Search for the shear strain between [1-100] and [0001] that gives Pb2SeS (R-3m) a target mean nearest-neighbour distance

At which shear strain between [1-100] and [0001] does Pb2SeS (R-3m) have a mean nearest-neighbour distance of 2.9707 Å? A deviation of up to 0.0030 Å is accepted. The search uses PBE calculations run in VASP. Only the settings 0, +1.5, +3 and +4.5 % are available for runs.

The first run is made at +3 %. It gives 2.9932 Å. This is above the target. A second point is needed to see the trend. It is taken at +4.5 % and gives 2.9707 Å. The target of 2.9707 Å is met within the tolerance. The search stops here.